Matching a target formation energy within a set of crystals of space group Cmmm

The search covers 15 crystals of space group Cmmm. Target: a formation energy of -2.572 eV/atom, within 0.100 eV/atom. Each run is one PBEsol calculation in GPAW 26.7.0 for one candidate. For every candidate, we already know the mean atomic mass:

```
candidate  mean atomic mass (u)
TiGe3O8                      33
TaHg2                       194
TaVO4                        49
TaW                         182
Si2GeSnO8                    31
Mg5ZnO6                      24
MnZn6                        64
FeNi7                        58
WMo3                        118
LaCo3Ni2                     72
MnW                         119
Ti2CN                        30
LuYMgGe2                     87
TaAlS4                       56
ZrSiO4                       31
```

For crystals of space group Cmmm, a higher mean atomic mass mostly means a higher formation energy. We use this to choose the next candidate.

The first candidate is Si2GeSnO8. Its formation energy comes out at -2.156 eV/atom.

This is too high. So the next crystal should have a lower mean atomic mass. We take Mg5ZnO6, with mean atomic mass 24 u. It gives -2.538 eV/atom.

This crystal meets the target of -2.572 eV/atom. The search ends after two runs.